Target: a substitution energy of 4.22 eV, within 0.20 eV, among 15 point defects in crystals that contain gallium. Each candidate is calculated with PBE in the unnamed plane-wave code, one after the other.

Earlier calculations give the change in volume per atom of each candidate, listed below.

```
candidate    crystal structure                                                                defect  change in volume (%)
GaInCdSe4                  I-4                                            Pb-doped, cell of 35 atoms                   2.9
GaSb               zinc blende                                            Zn-doped, cell of 32 atoms                  -0.7
Ga2O3                     Ia-3                                             H-doped, cell of 40 atoms                   1.6
YGa2N3                    P3m1                                            Zn-doped, cell of 24 atoms                   0.5
Ga7Sb6As                   R3m                                             S-doped, cell of 42 atoms                  -0.6
AlGaBAs3                  P3m1                                            In-doped, cell of 54 atoms                   1.0
Ga3InSb2As2               P3m1  Al-doped, +1.6% biaxial strain in the (0001) plane, cell of 32 atoms                   0.0
AlGa2PN2                  P3m1                                             C-doped, cell of 36 atoms                  -0.6
Al2Ga3InN6               P-4m2                                            Hg-doped, cell of 48 atoms                   0.3
Al3GaIn2N6                P3m1                                            Si-doped, cell of 36 atoms                   4.5
GaSn                     I-4m2                                            Zn-doped, cell of 32 atoms                  -1.0
GaP                   wurtzite                                            Pb-doped, cell of 36 atoms                   2.6
Y2Ga8Cu                 P4/mmm                                            Ge-doped, cell of 33 atoms                   0.2
Ga2HgS4                    I-4                                            In-doped, cell of 35 atoms                   1.6
ScAlGa2N4                P-42m                                            Sn-doped, cell of 32 atoms                   3.4
```

In point defects in crystals that contain gallium, the substitution energy is mostly higher when the change in volume per atom is larger, as earlier results show. The search uses this trend to pick candidates.

The search starts with Si-doped Al3GaIn2N6, which gives 4.60 eV.

The result is too high, so the next candidate has a smaller change in volume per atom: Pb-doped GaInCdSe4, with 2.9 %. It gives 1.38 eV.

To raise the result, the search moves to a larger change in volume per atom, choosing Sn-doped ScAlGa2N4 (3.4 %). Its result is 4.28 eV.

That is within the tolerance, which ends the search with this crystal.